Calculations with PET-OMAD-S in UPET are used to track down the pressure at which the lattice parameter b of NiSi (Pnma) comes to 3.3615 Å, allowing a margin of 0.0020 Å. Because runs can only be performed at 0, 5, 10, 15 and 20 GPa, the question comes down to choosing among these settings.

The search begins at 20 GPa, where the result is 3.4372 Å. The search began at the edge of the range, where the result turned out too high. That narrowed the options to settings on one side only, and the following run, with 15 GPa, gives 3.4189 Å. Fitting a straight line to the last two points puts the target near -0.7 GPa. At 0 GPa, the nearest setting available, the result is 3.3608 Å. With that, the target of 3.3615 Å is met within the tolerance, and three runs turned out to be enough.